**Tuning the lattice parameter c of GaBP2 (P3m1) through the pressure**

I ask at which pressure the lattice parameter c of GaBP2 (P3m1) reaches 5.895 Å, within 0.004 Å, and answer this with WC calculations in Quantum ESPRESSO. The settings available to me were 0, 1.5, 3 and 6 GPa, and I have no results in between.

A first calculation at 1.5 GPa results in 5.902 Å. At this point my result was too high. It is known that pressure usually shortens the lattice parameters, so the next setting I chose was 6 GPa, and it yielded 5.848 Å. The target lies between the results at 1.5 GPa and 6 GPa, so I run at 3 GPa next. This gives 5.883 Å. Neither 1.5 GPa nor 3 GPa reaches 5.895 Å within the tolerance, although these neighbouring settings enclose it. I therefore report 1.5 GPa, whose result of 5.902 Å is the closest. From a linear interpolation between the two results, the target would be met at about 2.1 GPa.